### Search among crystals that contain zirconium for a crystal with a given maximum zone-centre phonon frequency without LO shift

Using MACE with MACE-MPA-0, I determine which of 15 crystals that contain zirconium has a maximum zone-centre phonon frequency without LO shift of 395.6 cm⁻¹, to within 20.0 cm⁻¹, by calculating one candidate after another. From earlier calculations I already have the mean nearest-neighbour distance for every candidate:

```
candidate            mean nearest-neighbour distance (Å)
LiZr2BiO6 (P4/mmm)                                2.2390
Ca3Zr2HfO9 (P-3m1)                                2.1821
ZrNbMo2 (Heusler)                                 2.8541
Zr4VCr2N7 (C2/m)                                  2.1469
Zr2Pb3O7 (I4/mmm)                                 2.2201
NaLuZr2O6 (Fm-3m)                                 2.2372
ZrSnH4 (R-3m)                                     2.0828
Ba3ZrRu2O9 (P-3m1)                                2.2043
ZrAlNi2 (P6_3/mmc)                                2.5216
CaZrNi6Si4 (P6/mmm)                               2.4374
ZrHf2NbO8 (R3m)                                   2.1828
ZrHfSi4 (Amm2)                                    2.5720
Ba2Sc4ZrTiO12 (Pm)                                2.1070
ZrNb3Si4 (Pmm2)                                   2.6074
ZrTi3Si4 (Pmm2)                                   2.6127
```

Earlier results for crystals that contain zirconium show that those with a larger mean nearest-neighbour distance mostly have a lower maximum zone-centre phonon frequency without LO shift. I use this to guide the choice of the next candidate.

My first calculation is for ZrHf2NbO8. It gives 607.3 cm⁻¹.

The value is above the target. I move to LiZr2BiO6, whose mean nearest-neighbour distance is larger (2.2390 Å), and obtain 773.6 cm⁻¹.

The result for LiZr2BiO6 went against the expected direction, so the mean nearest-neighbour distance is not all that matters. I carry on with the search. Since the result exceeds the target, I choose ZrAlNi2, with a larger mean nearest-neighbour distance of 2.5216 Å. It yields 330.6 cm⁻¹.

Linear estimate from the last two results: the target at a mean nearest-neighbour distance near 2.4801 Å. The closest remaining candidate is CaZrNi6Si4, with 2.4374 Å, and it yields 391.9 cm⁻¹.

That matches the target of 395.6 cm⁻¹ within the tolerance, and I stop after four runs.